Which of 10 crystals of space group Pn-3m has an elastic constant C12 of 105.23 GPa, to within 4.00 GPa? To answer this, candidates are calculated one after another with MACE-MPA-0, using MACE.

The candidates and their formation energies, as known from earlier calculations, are summarised below.

| candidate | formation energy (eV/atom) |
|---|---|
| Rb3LiO2 | −0.9362 |
| Cu2O | −0.4886 |
| In2O | −0.5425 |
| Ni2Si3Ge | −0.2746 |
| Pd2Si3Ge | −0.1558 |
| Hg3P2 | 0.4520 |
| Na2O | −1.0474 |
| Ru2Si3Ge | −0.1876 |
| K3LiO2 | −1.0748 |
| Ag2O | −0.1809 |

Among crystals of space group Pn-3m, earlier results indicate that a higher formation energy mostly goes with a higher elastic constant C12. The selection of candidates is guided accordingly. The search started from Na2O, for which the calculated elastic constant C12 is 34.04 GPa. Since the value falls short of the target, the next candidate was chosen with a higher formation energy. This is Cu2O, at −0.4886 eV/atom, and the result was 107.26 GPa. This identifies the crystal sought, and no further candidates need to be examined.